We want to know the biaxial strain in the (10-10) plane for which the density of Hf (hcp) comes to 13.408 g/cm³ within 0.030 g/cm³. Calculations with PBEsol, carried out in GPAW 26.7.0, will tell us. The set of possible settings is fixed: runs can be made at -1.5, -0.75, 0, +0.75 and +1.5 %, but not at any other value.

We begin with a run at 0 %, which gives 13.672 g/cm³. Our current result is too high, and we know that stretching a crystal usually lowers its density. This tells us which side of the range to search, and the next run, with +1.5 %, gives 13.415 g/cm³. This is close enough to 13.408 g/cm³, so the answer is +1.5 %, where we obtain 13.415 g/cm³. The search took two runs.